### On the share of Ti replaced by Hf needed for a given formation energy in Y2Ti2O7 (Fd-3m)

Calculations with PBEsol in ABINIT are used to find at which share of Ti replaced by Hf the formation energy of Y2Ti2O7 (Fd-3m) comes to -3.4514 eV/atom, within 0.0100 eV/atom. Runs could be performed at 0, 25, 50, 75 and 100 % and at no other settings.

A first calculation at 25 % gives -3.4911 eV/atom. The value falls short of the target, and with only one run the direction is unknown. A second run at 50 % gives -3.5379 eV/atom. By a linear estimate from the last two runs, the target lies at about 4 %. At 0 %, the nearest setting available, the value is -3.4449 eV/atom. The result falls within the tolerance, which concluded the search.